The question for VO2 (P4_2/mnm) is at which pressure its lattice parameter a reaches 4.464 Å, within 0.003 Å. We answer it with HSE06 calculations in the unnamed plane-wave code. Only the settings 0, 2.5, 5 and 10 GPa are available for runs.

Our first calculation was done at 0 GPa. It gives 4.525 Å. Our current value was too high. Physics helps here: pressure usually shortens the lattice parameters. That fixes the side of the next setting, 5 GPa, and the run there gave 4.492 Å.

From a linear estimate through the last two points, the target lies near 9.2 GPa. We ran the closest available setting, 10 GPa, and obtained 4.463 Å. That meets the target of 4.464 Å within the tolerance, which ends the search after three runs.